# Setting the mean nearest-neighbour distance of ReB2 (P6_3/mmc) by adjusting the strain along [1-100] under uniaxial stress

I ask at which strain along [1-100] under uniaxial stress the mean nearest-neighbour distance of ReB2 (P6_3/mmc) reaches 1.9431 Å, within 0.0009 Å, and answer this with PBEsol calculations in VASP. Calculations were feasible at -2, -1, 0, +1 and +2 % and at no other setting.

A first calculation at 0 % results in 1.9546 Å.

At this point my result was too high. It is known that stretching a crystal usually moves its atoms apart, so the next setting I chose was -2 %, and it yielded 1.9428 Å.

The result agrees with 1.9431 Å within the tolerance, which concluded the search. In total I made two runs.

I estimate by interpolation between the runs that 1.9431 Å exactly is reached at about -1.95 %.